At which pressure does Cr2GaCo (Heusler) have a maximum atomic spin moment of 2.104 μB, to within 0.005 μB? We address this with PBE calculations in VASP. Runs were possible only at the settings 0, 1.5, 3, 4.5 and 6 GPa.

At 0 GPa, the calculation yields 2.213 μB.

Since the first setting lies at one end of the range, a result that is too high leaves only one side open. The search moves to 1.5 GPa. This run gives 2.186 μB.

A straight line through the last two runs reaches the target at about 6.1 GPa. The nearest available setting is 6 GPa. It gives 2.107 μB.

This value meets the target of 2.104 μB within the tolerance. The search is complete.